We ask at which biaxial strain in the (100) plane the volume per atom of ZnNiSn8 (C222) reaches 24.40 Å³, within 0.02 Å³. We answer this with PET-MAD-S 1.6 calculations in UPET. Calculations are available only at -0.75, 0, +0.75 and +1.5 %.

We begin with 0 %, which gives 24.15 Å³.
The current result is too low. It is known that stretching a crystal usually gives it more volume. This points to +1.5 %, which yields 24.41 Å³.
This is within the tolerance, so no further run is needed.
Between the runs, interpolation gives about +1.442 % for exactly 24.40 Å³.